Calculations with revPBE in FLEUR were used to find the strain along [010] under uniaxial stress that brought the minimum direct gap of SiGeO4 (Cmmm) to 2.891 eV, within 0.010 eV. The calculations started from structures already relaxed with PBEsol. The runs were limited to 0, +1, +2 and +3 %. No other settings were possible.

Started at +1 %. Result: 3.066 eV. Too high. With only one point the direction was not known, so a second run followed at +3 %, giving 2.897 eV. That met the target within the tolerance. The search was closed after two runs.